Calculations with PBEsol in VASP 6.6.1 are used to search 13 crystals of space group F-43m for one whose maximum zone-centre phonon frequency without LO shift comes to 797.31 cm⁻¹, allowing a deviation of 60.00 cm⁻¹, with one candidate calculated at a time.

Previous calculations supply the volume per atom of all candidates considered here, which are listed in the following table.

| candidate | volume per atom (Å³) |
|---|---|
| MgFePbH6 | 9.103 |
| InCu2Au | 15.297 |
| Ag2HgBi | 21.574 |
| Zn2AuGe | 16.434 |
| Na2HgSn | 23.343 |
| Li2InCd | 18.468 |
| CaSeO4 | 16.822 |
| Mg4TiSiO8 | 9.977 |
| Fe2PtPb | 15.407 |
| AlCu2Mo | 13.278 |
| NaBH4 | 8.993 |
| SiPb6O8 | 19.704 |
| TiCu4Ag | 12.977 |

For crystals of space group F-43m, earlier results indicate that a larger volume per atom mostly comes with a lower maximum zone-centre phonon frequency without LO shift. This relation is used to direct the search. The search opens with Ag2HgBi, for which the maximum zone-centre phonon frequency without LO shift comes to 77.52 cm⁻¹. The result lies below the target, so the next candidate should have a smaller volume per atom. This is Zn2AuGe, whose volume per atom is 16.434 Å³, and it yields 114.54 cm⁻¹. Since this is too low, a crystal with a smaller volume per atom is taken next: AlCu2Mo, with a volume per atom of 13.278 Å³, which gives 311.63 cm⁻¹. This falls short of the target, and the search therefore turns to a crystal with a smaller volume per atom, namely Mg4TiSiO8 (9.977 Å³). Its result is 802.62 cm⁻¹. This crystal is therefore the one that was sought, and the search ends here.